**Finding the share of Mo replaced by Nb at which Mo (bcc) reaches a chosen lattice parameter a**

For Mo (bcc), the question is what share of Mo replaced by Nb gives a lattice parameter a of 3.2125 Å, within 0.0070 Å. Runs at different settings were calculated in Quantum ESPRESSO 7.5 with LDA. No settings other than 0, 25, 50, 75 and 100 % can be used in the calculations.

At 25 %, the first calculation gives 3.1434 Å. Because the result is too low and the direction is not yet known, a second run is made at 0 %. This gives 3.1134 Å. Following a straight line through the last two points, the target should be reached at about 83 %. At 75 %, the closest setting available, the result is 3.2083 Å. With this value inside the tolerance, the search is finished.

Below, the runs are shown together in one table, in the same order as they were carried out.

```
share replaced (%)   a (Å)
25                  3.1434
0                   3.1134
75                  3.2083
```